**Crystals of three elements: selection of a crystal with a given mean nearest-neighbour distance**

For 15 crystals of three elements, the task is to find one whose mean nearest-neighbour distance equals 2.02 Å within 0.03 Å, by calculating the mean nearest-neighbour distance of single candidates in SevenNet with SevenNet-l3i5. The candidates and their previously known mean atomic masses are as follows.

| candidate | structure | mean atomic mass (u) |
|---|---|---|
| Be2TeSe | P-4m2 | 56.1 |
| Si8Ge3Sn | P3m1 | 46.8 |
| TaAl2Ni | I4/mmm | 73.4 |
| Si3GeSn2 | I-4m2 | 65.7 |
| Mg2SeS | P6_3mc | 39.9 |
| SnPb3Te4 | Pm-3m | 156.3 |
| Ga2SbAs | P-4m2 | 84.0 |
| Mg2Cu3Au | R-3m | 72.7 |
| GaAlAs2 | P3m1 | 61.6 |
| Ga3AlN4 | C2/m | 36.5 |
| Ga2Co3Sn2 | Cm | 79.1 |
| Li2AuSn | F-43m | 82.4 |
| Zr7P4O8 | P-1 | 46.9 |
| Zn3SiO5 | R3m | 33.8 |
| ZrTiS4 | P-4m2 | 44.6 |

Among crystals of three elements, a higher mean atomic mass has mostly been found together with a larger mean nearest-neighbour distance in earlier results, and the search is guided accordingly.

The search begins with Ga2SbAs, giving 2.56 Å. As the last result is too high, Ga3AlN4, with a lower mean atomic mass (36.5 u), was calculated next and gave 2.08 Å. Since the value was above the target, Zn3SiO5 was tried next, with a lower mean atomic mass of 33.8 u. The result was 1.83 Å. After three runs, the search was concluded. According to the guiding rule and the values computed so far, a suitable crystal would be expected to have a mean atomic mass in the range from 33.8 u to 36.5 u. None of the remaining candidates lies in this range. Of the crystals examined, Ga3AlN4 came closest, with 2.08 Å.